The aim is to find the biaxial strain in the (10-10) plane at which ZnS (P6_3mc) has a density of 4.07 g/cm³, to within 0.01 g/cm³. Calculations use Stillinger-Weber in LAMMPS. The setting can take the values -0.8, 0, +0.8 and +1.6 %, and runs at intermediate settings are not possible.

The first run, at 0 %, gives 4.10 g/cm³.

So far the result is too high. It is known that stretching a crystal usually lowers its density. This points to +0.8 % as the next setting, which yields 4.07 g/cm³.

That meets the target of 4.07 g/cm³ within the tolerance. The search ends after two runs.